**Finding the right share of Li replaced by Na for a target electronic permittivity in LiF (rock salt)**

Using PBEsol in VASP 6.6.1, I looked for the share of Li replaced by Na at which the electronic permittivity of LiF (rock salt) equals 2.045 to within 0.010. I could only run the calculations at 0, 25, 75 and 100 %, so the answer has to come from those settings.

My first run, at 75 %, gives 1.921.

The result is too low, and I do not yet know which way to turn. At 25 %, I get 2.019.

By a straight line through the last two points, the target should lie around 12 %. At 0 %, the nearest setting, the result is 2.088.

Neither 0 % nor 25 % comes close enough, even though these neighbouring settings bracket the target of 2.045. Of the two, 25 % gets nearer, with 2.019. Drawing a straight line between their results, I estimate the target would be reached at about 16 %.